To find where the basal-plane product of resistivity and mean free path of CuAu (P4/mmm) comes to 7.952 ×10⁻¹⁶ Ω m², within 0.100 ×10⁻¹⁶ Ω m², we vary the strain along [001] under uniaxial stress and calculate each setting with PBEsol in VASP. Only the settings -3, -1.5, 0, +1.5 and +3 % are available for calculation.

Starting at 0 %, we get 8.296 ×10⁻¹⁶ Ω m².

Too high. To find the direction, we add a run at +3 % and obtain 9.812 ×10⁻¹⁶ Ω m².

Wrong direction. We switch to the other side with -1.5 % and obtain 7.957 ×10⁻¹⁶ Ω m².

This one is within the tolerance, and the search finishes.

Here are all the runs, in the order they were made.

```
strain (%)  basal-plane product of resistivity and mean free path (×10⁻¹⁶ Ω m²)
0                                                                         8.296
3                                                                         9.812
-1.5                                                                      7.957
```